Shear strain between [1-100] and [11-20] and the band gap of BeCd3SeS3 (R3m)

The task is to find the shear strain between [1-100] and [11-20] that brings the band gap of BeCd3SeS3 (R3m) to 2.393 eV. A deviation of up to 0.006 eV is accepted. We use HSE06@PBE in GPAW. A separate relaxation with r2SCAN gave the crystal structures used here. Only the settings 0, +1.5, +3 and +4.5 % are available for runs.

First, a run at +3 %. It gives 2.346 eV. This value is too low. With only one run, the direction is open. A second run at +1.5 % gives 2.378 eV. The direction was right, the step too short. A run at 0 % goes further and gives 2.406 eV. Between the neighbouring settings 0 % and +1.5 %, the result passes the target of 2.393 eV. Neither result is within the tolerance. The closest value is 2.406 eV, from 0 %. A straight line between the two points meets the target at about +0.7 %.